Calculations with PBE+D3(BJ) in CP2K are used to determine the biaxial strain in the (0001) plane at which GaInSb2 (R3m) has a mean nearest-neighbour distance of 2.699 Å, to within 0.001 Å. No settings other than -2.4, -1.6, -0.8 and 0 % were considered in the runs.

At 0 %, the initial run returns 2.718 Å.

The current value is too high, and the physics offers a clear guide here: stretching a crystal usually moves its atoms apart. Following this, the search turns to -1.6 %, where the value is 2.699 Å. This meets the target of 2.699 Å within the tolerance, which concludes the search after two runs.